Question for this entry: which of the 11 crystals that contain tin reaches a maximum zone-centre phonon frequency without LO shift of 200 cm⁻¹ (within 20 cm⁻¹)? Each candidate gets its own PET-OMat-S calculation in UPET 0.3.1.

The mean nearest-neighbour distance for every candidate is known from previous runs. Here they are:

```
candidate  structure  mean nearest-neighbour distance (Å)
Fe5SnB2       I4/mcm                                2.125
Ge4SnC3         P3m1                                1.992
Ru2SnPbO6     P4/mmm                                2.146
Ba2VSnO6      P4/mmm                                2.187
GeSnSe4          I-4                                2.427
NiAg5Sn2        Pmm2                                2.826
Mg2SnS3        P-3m1                                2.686
Al3Ni4Sn       Im-3m                                2.565
KSnAsCl2       P-6m2                                2.801
CrSnO4          Cmmm                                1.964
GeSn2Pb7        Imm2                                2.936
```

From what I have seen before for crystals that contain tin, the maximum zone-centre phonon frequency without LO shift tends to fall as the mean nearest-neighbour distance rises. I pick candidates on that basis.

1. First run: CrSnO4, with a maximum zone-centre phonon frequency without LO shift of 717 cm⁻¹.
2. That is too high, so next is a crystal with a larger mean nearest-neighbour distance: Mg2SnS3, at 2.686 Å. It gives 338 cm⁻¹.
3. Too high. I moved to GeSn2Pb7, whose mean nearest-neighbour distance is larger (2.936 Å), and got 174 cm⁻¹.
4. The linear estimate from the last two results is a mean nearest-neighbour distance of about 2.896 Å. The closest remaining candidate is NiAg5Sn2, at 2.826 Å, which gives 156 cm⁻¹.
5. The rule of thumb fails for NiAg5Sn2: the result moved away from the target. There is more to it than the mean nearest-neighbour distance. To bring the value up I chose KSnAsCl2, whose mean nearest-neighbour distance of 2.801 Å is smaller. Its result is 211 cm⁻¹.

That matches 200 cm⁻¹ within tolerance, so I have my crystal.